**Matching a target effective electron mass within a set of crystals of two elements**

This search asks which of 11 crystals of two elements reaches an effective electron mass of 1.0 mₑ, with a tolerance of 0.1 mₑ. The calculations use rSCAN in VASP and treat the candidates one by one. For each candidate we also know the band gap from previous calculations. These values are collected in the following table.

```json
[
  {"candidate": "Mg2C3", "structure": "Pnnm", "band gap (eV)": 1.977},
  {"candidate": "SrCl2", "structure": "fluorite", "band gap (eV)": 5.895},
  {"candidate": "BaCl2", "structure": "fluorite", "band gap (eV)": 6.066},
  {"candidate": "Li3Sb", "structure": "P6_3/mmc", "band gap (eV)": 0.799},
  {"candidate": "Sn3N4", "structure": "P6_3/m", "band gap (eV)": 0.550},
  {"candidate": "CaCl2", "structure": "fluorite", "band gap (eV)": 5.340},
  {"candidate": "CsO", "structure": "Immm", "band gap (eV)": 2.105},
  {"candidate": "Si3N4", "structure": "P6_3/m", "band gap (eV)": 4.992},
  {"candidate": "AlAs", "structure": "wurtzite", "band gap (eV)": 2.102},
  {"candidate": "SiSn", "structure": "zinc blende", "band gap (eV)": 0.746},
  {"candidate": "CdTe", "structure": "wurtzite", "band gap (eV)": 1.140}
]
```

We can let earlier results guide the search. Among crystals of two elements, those with a larger band gap have mostly also shown a larger effective electron mass. The first candidate is SrCl2, and the calculation gives an effective electron mass of 0.4 mₑ. To bring the value up toward the target, we pick a crystal with a larger band gap, namely BaCl2 with 6.066 eV. It yields 1.0 mₑ. Since this result falls within the tolerance, we have found the crystal that matches 1.0 mₑ, after two runs.